To find which of 11 films with (001) faces reaches an ionisation energy of 6.853 eV to within 0.100 eV, candidates were calculated in turn using HSE06@PBE as implemented in GPAW. The underlying structures are those obtained from an earlier relaxation with r2SCAN. The band gap of each candidate is known from earlier calculations and is listed in the following table.

```
candidate    crystal structure                    film  band gap (eV)
BaWO4(001)              I4_1/a                   9.4 Å          6.335
ZnF2(001)               rutile                   7.8 Å          5.980
HfSe2(001)              P2_1/c                   9.9 Å          1.821
MgS(001)             rock salt                  12.9 Å          3.815
TaInO4(001)               P2/c                   5.2 Å          4.512
GeSnO4(001)             I4_1/a                  10.7 Å          3.020
CsK2I3(001)                  –  12 Å, K at the surface          4.438
PbF2(001)                 Pnma                   3.8 Å          5.752
HfO2(001)               P2_1/c                  13.1 Å          5.547
Ag2CO3(001)             P2_1/m                  14.8 Å          2.130
YN(001)              rock salt                   9.7 Å          1.409
```

Earlier results for films with (001) faces show that those with a larger band gap mostly have a higher ionisation energy, and this trend guided the choice.

The first candidate is YN(001), whose ionisation energy comes out as 3.896 eV. Since the value falls short of the target, the next candidate is TaInO4(001), whose band gap is larger at 4.512 eV. Its result is 8.143 eV. A straight line through the last two results puts the target at a band gap of about 3.569 eV. Of the remaining candidates, MgS(001) comes closest with 3.815 eV, and it gives 6.162 eV. The straight line connecting the two most recent results reaches the target at a band gap of about 4.058 eV, so CsK2I3(001), with 4.438 eV, is calculated next. It gives 6.355 eV. The search ended without a match. Taken together, the results and the rule that guided the search place the sought crystal at a band gap between 4.438 eV and 4.512 eV, yet none of the remaining candidates falls within that interval. The closest value obtained was that of CsK2I3(001), at 6.355 eV.